This memo records a search for the strain along [0001] under uniaxial stress at which NbW2CN2 (P-6m2) reaches a uniaxial stress of −15.4 GPa, give or take 1.0 GPa. All runs use PET-OMAD-S in UPET. The settings open to me are -2.4, -1.2, +1.2 and +2.4 %. Nothing in between can be run.

My first setting was +1.2 %, which gives 6.9 GPa. It is known that more stretching needs more tensile stress. The value I have is too high, so I stepped to −2.4 % on the appropriate side and obtained −15.4 GPa. The result is within tolerance of the target, so no further runs are needed. Total: two runs.